Solving for the strain along [1-100] under uniaxial stress at which TaVN2 (P-6) reaches a target transverse strain

The question is at which strain along [1-100] under uniaxial stress the transverse strain of TaVN2 (P-6) reaches -0.22 %. A tolerance of 0.04 % is allowed. Calculations with PBE in VASP 6.6.1 answer it. Only the following settings can be computed: -1.5, -0.75, +0.75 and +1.5 %.

A run at +1.5 % comes first. It returns -0.39 %. The value so far is too low. We know that a crystal that is stretched in one direction usually shrinks across it. The next setting is therefore +0.75 %. It gives -0.20 %. This is within the tolerance. The search ends. An interpolation between the runs puts exactly -0.22 % at about +0.829 %.